## A survey of crystals of space group Pmn2_1 for a target effective electron mass

There are 13 crystals of space group Pmn2_1 to choose from, and the aim is an effective electron mass of 0.067 mₑ, within 0.010 mₑ. Each candidate's effective electron mass is computed separately at the PBEsol level in GPAW 26.7.0. Earlier calculations give the minimum direct gap of each candidate, as listed in the table below.

```
candidate   minimum direct gap (eV)
CuBiPCl                         0.8
In2PBr                          1.1
SnSiO4                          2.0
MgZnO2                          1.8
AlHO2                           5.9
ZrGeO4                          1.9
GeSnO4                          1.0
LiGaS2                          1.5
AlInAs2                         0.6
NaAsF4                          4.1
InAlSb2                         0.5
Mg2GaAgSe4                      1.4
MgZnSe2                         1.8
```

Among crystals of space group Pmn2_1, a larger minimum direct gap has generally gone together with a larger effective electron mass in earlier results. The search makes use of this.

1. Starting with CuBiPCl, one obtains an effective electron mass of 0.228 mₑ.
2. The next candidate, InAlSb2, has a smaller minimum direct gap, namely 0.5 eV, since the last result was too high. Its value is 0.067 mₑ.

As the value lies within the tolerance of the target, this crystal is the one sought, found after two runs.